### Finding the pressure that gives WS3 (P6/mmm) the wanted volume per atom

We need the pressure that brings the volume per atom of WS3 (P6/mmm) to 26.412 Å³, within 0.060 Å³. Runs are made with PBEsol in the unnamed plane-wave code. Results can be obtained only for 0, 1, 2, 3 and 4 GPa.

Start at 0 GPa. Result: 27.271 Å³. The value so far is too high. Since pressure lowers the volume per atom, the next setting is 2 GPa. It gives 26.598 Å³. By a straight line through the last two results, the target lies at about 2.6 GPa. Closest setting: 3 GPa. It gives 26.284 Å³. No available setting hits the target. 26.412 Å³ lies between the results of the adjacent settings 2 GPa and 3 GPa, and both are outside the tolerance. The nearer one is 3 GPa, at 26.284 Å³. A linear estimate places the target at about 2.6 GPa.